We ask at which pressure the lattice parameter c of Nb5Mn5Si6 (P31m) reaches 5.0406 Å, within 0.0030 Å, and answer this with calculations using PBE in the unnamed code. We restrict the runs to 0, 2, 4 and 6 GPa, and no intermediate settings are computed.

A first run at 0 GPa returns 5.0629 Å. The current result is too high, and pressure usually shortens the lattice parameters. The next run therefore uses 2 GPa and yields 5.0408 Å. This is within the tolerance of the target value, so the search ends.